Using rigid-ion Morse in LAMMPS, we determined the strain along [1-100] under uniaxial stress required for the volume per atom of ZnSiO3 (R-3) to equal 9.12 Å³ within 0.01 Å³. Runs are available at -1.5, -0.75, 0, +0.75 and +1.5 % and at no other settings.

The first run was performed at 0 % and gave 9.07 Å³. The current result was too low, and given that stretching a crystal usually gives it more volume, the appropriate next setting was +1.5 %. This run returned 9.12 Å³. With this value inside the tolerance, the search was concluded.